We looked for the pressure at which the density of AlInO3 (P6_3/mmc) comes to 5.76 g/cm³, give or take 0.01 g/cm³. All runs were done with SevenNet-0+D3(BJ) in SevenNet. The available runs cover 0, 1.5, 3 and 4.5 GPa, and nothing in between or beyond.

Starting at 0 GPa, we get 5.70 g/cm³. The value so far is too low. Since pressure raises the density, the next setting to try is 1.5 GPa, which gives 5.74 g/cm³. The last step went the right way but not far enough, so the next run goes further, to 3 GPa. It gives 5.79 g/cm³. No setting hits the target of 5.76 g/cm³. The results for 1.5 GPa and 3 GPa, which are neighbours, lie on either side of it, but neither is within the tolerance. The closer of the two is 1.5 GPa, with 5.74 g/cm³. A straight line between the two results reaches the target at about 2.1 GPa.